**Search over biaxial strain in the (001) plane for a chosen strain normal to the plane of Si2Ge4SnPb (I-4)**

The question for this entry: at which biaxial strain in the (001) plane does the strain normal to the plane of Si2Ge4SnPb (I-4) reach 1.552 %, within 0.200 %? We answer it with r2SCAN calculations in VASP. Calculations can be done at -2, -1, +1 and +2 %, and at no other setting.

At -1 % the result is 0.785 %. Our last value was too low, and since a crystal that is stretched in a plane usually gets thinner across it, we know where to look next. The run at -2 % gives 1.584 %. The result lies within the tolerance, and we stop the search at this point. If we interpolate between the runs, the setting for exactly 1.552 % comes out near -1.96 %.